**Which of the films with (111) faces that contain aluminium reaches a target surface energy**

Using PBEsol in VASP, we calculate the surface energy of 8 films with (111) faces that contain aluminium one after another until one reaches 0.860 J/m² within 0.020 J/m². For each candidate, the mean nearest-neighbour distance is known from earlier calculations and appears in the table below.

| candidate | crystal structure | film | mean nearest-neighbour distance (Å) |
|---|---|---|---|
| Al3Rh(111) | Cu3Au type | 6.7 Å | 2.66 |
| LiAl3(111) | Cu3Au type | 4.6 Å | 2.81 |
| HfAl3(111) | Cu3Au type | 16.4 Å | 2.83 |
| Al3Ag(111) | Cu3Au type | 4.7 Å | 2.85 |
| Al2Cu(111) | antifluorite | 13.2 Å | 2.46 |
| TiAl2(111) | fluorite | 17.8 Å | 2.63 |
| Al2Au(111) | antifluorite | 17.3 Å | 2.58 |
| Al2Pt(111) | antifluorite | 6.8 Å | 2.49 |

Among films with (111) faces that contain aluminium, a larger mean nearest-neighbour distance mostly goes with a lower surface energy in earlier results. We use this trend to choose the next candidate.

The first candidate, Al2Au(111), gives 1.212 J/m².

Since the result is too high, the next candidate has a larger mean nearest-neighbour distance. For LiAl3(111) (2.81 Å), we obtain 0.849 J/m².

The result identifies this crystal as the one sought.